This search looks for the share of Ca replaced by Mg that gives CaF2 (fluorite) a lattice parameter a of 5.4667 Å, to within 0.0200 Å. Each run is a vdW-DF-cx calculation in SIESTA 5.4.2. Calculations are available only at 0, 25, 50, 75 and 100 %.

The first run is made at 25 %. The result is 5.3547 Å. This is too low. One run does not show which way to go. A second run is made at 75 %. It gives 5.1246 Å. By a linear estimate, the target lies at about 1 %. The run is made at 0 %, the nearest possible setting. It yields 5.4620 Å. The value is within the tolerance of the target, so the search stopped.

A full list of the runs follows. The table keeps the order in which they were made.

<table>
<tr><th>share replaced (%)</th><th>a (Å)</th></tr>
<tr><td>25</td><td>5.3547</td></tr>
<tr><td>75</td><td>5.1246</td></tr>
<tr><td>0</td><td>5.4620</td></tr>
</table>